Target formation energy -0.74 eV/atom, tolerance 0.10 eV/atom, among 16 crystals that contain aluminium. Calculations one candidate at a time, r2SCAN in VASP. Mean nearest-neighbour distance of each candidate, from earlier calculations:

| candidate | structure | mean nearest-neighbour distance (Å) |
|---|---|---|
| AlP | P4_2/mnm | 2.352 |
| LaTiAl2O6 | P-3m1 | 1.925 |
| AlW | Cmmm | 2.687 |
| Al3InSb2P2 | R3m | 2.484 |
| Al2CuO4 | spinel | 1.914 |
| La2Sc8AlInN12 | C2/m | 2.181 |
| La3Al2FeO9 | Cmmm | 2.042 |
| Y3AlF12 | Im-3m | 1.997 |
| AlRu2Mo | Heusler | 2.634 |
| TiTaNbAl9 | Cm | 2.697 |
| Al8In2Sb2As3P5 | Cm | 2.436 |
| Ti4AlGeC2 | P-6m2 | 2.288 |
| AlS | Pnnm | 2.292 |
| ScZrAl | P3m1 | 2.862 |
| Al3In5Te8 | C2 | 2.774 |
| Li3Al5 | P2/m | 2.772 |

For crystals that contain aluminium, mean nearest-neighbour distance and formation energy have mostly risen together in earlier results: a larger mean nearest-neighbour distance, a higher formation energy. Candidates are picked accordingly. Starting with Ti4AlGeC2, the formation energy comes out as -0.87 eV/atom. A larger mean nearest-neighbour distance should raise the result. Candidate AlS (2.292 Å) gives -0.99 eV/atom. The result for AlS moved away from the target, against the rule of thumb. The mean nearest-neighbour distance is not all that counts. Being below the target, this result points to a crystal with a larger mean nearest-neighbour distance. AlP, whose mean nearest-neighbour distance is 2.352 Å, gives -0.68 eV/atom. This crystal meets the target within tolerance, found after three runs. End of search.